Target: a band gap of 2.021 eV for ZnS (zinc blende), within 0.040 eV. Setting to vary: share of S replaced by Se. Each value is calculated with PBE in VASP. Runs are possible only at 0, 25, 50, 75 and 100 %.

Starting at 50 % gives 1.475 eV.

Too low. With one point the direction is unclear. A second run at 75 % gives 1.306 eV.

Wrong direction. Next run: 25 %, on the other side. Result: 1.729 eV.

Right direction, too short a step. Next run: 0 %. Result: 2.015 eV.

This is within the tolerance. The search ends after four runs.